The aim is the biaxial strain in the (100) plane at which the minimum direct gap of Hf2SiSnO8 (I-4m2) comes to 4.738 eV, within 0.030 eV. The runs use HSE06@PBE in GPAW. Structures come from a prior relaxation with PBE. The accessible settings are limited to -2, -1, 0, +1 and +2 %.

The search starts at 0 %, which gives 5.138 eV.

Above the target, and with one run the way to go is unclear. The run at -2 % gives 5.396 eV.

A straight line through the last two runs reaches the target at about +3.1 %. The nearest available setting, +2 %, gives 4.743 eV.

This is within the tolerance, so the search ends.

For reference, the full set of runs follows in chronological order.

| strain (%) | minimum direct gap (eV) |
|---|---|
| 0 | 5.138 |
| -2 | 5.396 |
| 2 | 4.743 |